### Setting the volume per atom of GaAgO2 (R-3m) by means of biaxial strain in the (0001) plane

The task is to find the biaxial strain in the (0001) plane at which the volume per atom of GaAgO2 (R-3m) reaches 12.23 Å³, within 0.02 Å³. Calculations with HSE06 in VASP answer this. Calculations are available only at 0, +0.75, +1.5 and +2.25 %.

Run 1 is at +2.25 % and gives 12.53 Å³. A result that is too high calls for a change of setting. The change is chosen because stretching a crystal usually gives it more volume. +0.75 % is taken next. It yields 12.23 Å³. The result matches the target of 12.23 Å³ within the tolerance. No further run is needed.